At which pressure does the minimum direct gap of ScGe2SbTe5 (P3m1) reach 0.34 eV, within 0.01 eV? We answer this with r2SCAN+rVV10 calculations in VASP 6.6.1. The calculations can be run at 0, 1, 2 and 3 GPa and at no other settings.

The first run, at 2 GPa, gives 0.26 eV. Too low, but one run alone gives no direction. A second run at 1 GPa gives 0.34 eV. This meets the target of 0.34 eV within tolerance, and the search ends after two runs in total.